### Selection of a crystal with a given band gap from crystals of four elements

Among 11 crystals of four elements, a crystal with a band gap of 0.8 eV (tolerance 0.1 eV) is sought. Candidates are calculated one after the other with vdW-DF-cx using SIESTA. The geometries used here had been relaxed with r2SCAN+D3(BJ).

The candidates are listed below together with their known mean atomic mass.

```
candidate	structure	mean atomic mass (u)
TiSb2O6F2	P-3m1	39
TiAs2O6F2	P-3m1	30
HfSn2SeS5	Cm	73
Ga6In2Se5S3	P3m1	71
SnH9C3Cl	P2_1/m	14
TaWMo2Se8	Pmm2	99
TiN2O6F2	P-3m1	19
H6C6Br3N	P2_1/m	21
WMoSeS3	Cm	76
YNbTe2Se2	P-6m2	99
NbAlTe2Se2	P-6m2	89
```

In earlier results for crystals of four elements, the mean atomic mass and the band gap mostly change in opposite directions: a higher mean atomic mass is accompanied by a smaller band gap. The choice of candidates follows this trend. A first calculation is made for HfSn2SeS5, giving 0.6 eV. The value falls short of the target. Next, Ga6In2Se5S3 is chosen for its lower mean atomic mass (71 u), and 0.8 eV is obtained. The search is ended here, since this crystal is the one sought. It was found after two runs.